Screening films that contain tin by ionisation energy

Goal: an ionisation energy of 5.58 eV, within 0.10 eV, among 15 films that contain tin. Candidates are calculated singly with PBEsol in GPAW 26.7.0.

Table: band gap for each candidate, taken from earlier calculations.

```
candidate         crystal structure    film  band gap (eV)
CdSnPbTe3(11-20)               P3m1   4.4 Å           0.80
GeSnPCl(11-20)                  R3m   5.9 Å           0.35
Mg2SnO4(100)                   Pbam   7.8 Å           1.79
ZnSnN2(11-20)                  P3m1   5.1 Å           0.29
GeSnO4(010)                  P2_1/c   7.0 Å           1.85
MgSnN2(11-20)                  P3m1   3.4 Å           1.27
Na4SnS4(001)                P-42_1c  10.4 Å           2.11
ZnSnTe3(11-20)                  R3m   4.2 Å           0.87
SnTe(001)                 rock salt   6.3 Å           0.47
SnSe(110)                 rock salt  12.6 Å           0.32
Cs2SnI4Br2(110)                Imm2  13.2 Å           0.54
Cs2SnCl6(110)                 Fm-3m  14.6 Å           2.64
Sn2SeS3(110)                   Imm2   5.2 Å           1.03
SnS2(110)                     I-42d  12.2 Å           1.48
SnTe2(001)                     Pa-3   7.5 Å           0.54
```

Earlier results for films that contain tin show that those with a larger band gap mostly have a higher ionisation energy. This guides the choice of the next candidate. We start with GeSnPCl(11-20) and obtain 4.84 eV. Below the target: the next choice is CdSnPbTe3(11-20), with a larger band gap of 0.80 eV, giving 4.91 eV. Too low, so we move to a larger band gap. For MgSnN2(11-20), with 1.27 eV, the result is 5.59 eV. This is the crystal sought. It was found after three runs.